At which biaxial strain in the (110) plane does the minimum direct gap of BeO (P4_2/mnm) come to 6.81 eV, within 0.06 eV? We answer this with optPBE-vdW runs in VASP. We can run the calculations only at 0, +1.5, +3 and +4.5 %.

First run at 0 %: 7.26 eV. The first run sits at an end of the available settings and comes out too high. That leaves settings on one side only. Next is +3 %, which gives 6.70 eV. We narrow in between 0 % and +3 % with a run at +1.5 %, which yields 7.00 eV. No setting meets the target. The neighbouring settings +1.5 % and +3 % bracket 6.81 eV, yet both miss the tolerance. +3 % comes closest at 6.70 eV, and linear interpolation puts the target near +2.5 %.